We search for the thickness of a film with (10-10) faces at which the surface energy of ScNbInC (P6_3mc) reaches 2.047 J/m² within 0.002 J/m², using PBE calculations in the unnamed plane-wave code. The available settings are limited to 5.6, 8.4, 11.3 and 14.1 Å.

Our starting point is 5.6 Å, with a result of 1.876 J/m². Because the first run already sits at the end of the available range and its result is too low, the search continues on the one remaining side with 11.3 Å, which yields 2.046 J/m². This lies within the tolerance of the target, and the search ends here.